Matching a set bulk modulus within a group of crystals that contain aluminium

The task is to find a crystal among 13 crystals that contain aluminium whose bulk modulus is 209.30 GPa. A deviation of 6.00 GPa is allowed. We calculate one candidate after another with PBE in VASP.

For each candidate, the formation energy is already known from previous calculations. The table collects them.

| candidate | structure | formation energy (eV/atom) |
|---|---|---|
| AlGa2BiAs2 | I-4m2 | -0.22 |
| Al5InP6 | P31m | -0.56 |
| AlGaBiSb | R3m | -0.05 |
| ScAl5N6 | P31m | -1.43 |
| Al3BSb2As2 | Pmm2 | -0.03 |
| Al2Ga3InSb6 | P3m1 | -0.14 |
| AlInB2N4 | Pm | -0.56 |
| GaAlN2 | P3m1 | -0.93 |
| AlSb | rock salt | 0.04 |
| AlInP2 | P3m1 | -0.40 |
| Sc4AlN5 | R-3m | -1.73 |
| Al2SbAs | Pmc2_1 | -0.30 |
| MgAl | WC type | 0.04 |

The choice is guided by earlier results for crystals that contain aluminium. In those, the formation energy and the bulk modulus mostly move in opposite directions. A higher formation energy therefore points to a lower bulk modulus.

We begin with Al3BSb2As2, which gives 64.56 GPa. This is too low. So we pick a crystal with a lower formation energy: ScAl5N6, with -1.43 eV/atom. It gives 182.41 GPa. We are below the target. Next is Sc4AlN5, with a lower formation energy of -1.73 eV/atom. Its result is 205.80 GPa. The tolerance is met. We have found the crystal we were looking for.